Screening crystals of space group P3m1 for a target minimum direct gap

Which crystal should we pick? The candidates are 15 crystals of space group P3m1. The goal is a minimum direct gap of 0.85 eV, within 0.10 eV. We compute the minimum direct gap of each candidate separately, with PBEsol in PySCF. The structures used here were not relaxed with the same method. They had been relaxed with PBE first. The table below lists the mean atomic mass of each candidate. These values are already known.

```
candidate	mean atomic mass (u)
Cd2SeS	83.96
Cd2PbSeS2	95.85
YScInN3	48.45
ScAlGaN3	30.61
La2LuYO6	63.77
Hg2PbSeS2	125.25
AlGaBN3	24.92
LiAlO2	16.48
ZnCd2Te3	112.17
ZnSiN2	30.37
GeSn2Te2Se	107.37
Ca2CdHgS4	65.17
ScInN2	46.95
Zn2CdHgS4	71.50
ZnHgS2	82.52
```

We can use a trend seen in crystals of space group P3m1. Those with a higher mean atomic mass mostly have a smaller minimum direct gap.

Our first calculation is for LiAlO2. It gives 1.84 eV.

Too high, so the next pick has a higher mean atomic mass. That is YScInN3, at 48.45 u, and it comes out at 1.97 eV.

YScInN3 did not behave as the rule of thumb predicts. Its result lies further from the target. So more than the mean atomic mass is at play. On to the next step. Since the value exceeds the target, the next candidate should have a higher mean atomic mass. This is Cd2SeS, at 83.96 u, which yields 0.52 eV.

A linear estimate from the last two results points to a mean atomic mass near 75.88 u. The closest remaining candidate is Zn2CdHgS4, with 71.50 u. Its result is 0.53 eV.

To bring the value up, the next candidate has a lower mean atomic mass: La2LuYO6 (63.77 u). The result is 3.59 eV.

Draw a straight line through the last two results. It puts the target at a mean atomic mass of about 70.69 u. Of the candidates left, Ca2CdHgS4 comes nearest, at 65.17 u. It gives 0.78 eV.

This crystal meets the target, 0.85 eV, and we stop after six runs.